Search across crystals of two elements for a given density

This workflow searches 11 crystals of two elements for a density of 1.2 g/cm³, accepting results within 0.3 g/cm³. Each candidate is calculated in turn with PBE in VASP 6.6.1.

The table below gives the known mean atomic mass of every candidate.

| candidate | mean atomic mass (u) |
|---|---|
| Ta5Cu (F-43m) | 161 |
| RuSi6 (P4/mmm) | 39 |
| LiF (Amm2) | 13 |
| Ca2P (antifluorite) | 37 |
| Mg3Re (Cu3Au type) | 65 |
| BiO (Fmmm) | 112 |
| Ge3Se2 (R-3c) | 75 |
| SiAs3 (Im-3m) | 63 |
| TiH2 (CdI2 type) | 17 |
| NaAl (NiAs type) | 25 |
| MgBr (R-3m) | 52 |

Earlier results for crystals of two elements show that those with a higher mean atomic mass mostly have a higher density, and this guides the choice of the next candidate. First, Ca2P is calculated, giving 2.3 g/cm³. As the value exceeds the target, a crystal with a lower mean atomic mass is chosen next. This is NaAl, at 25 u, and the result is 1.4 g/cm³. The value is close enough to 1.2 g/cm³, so this is the crystal required.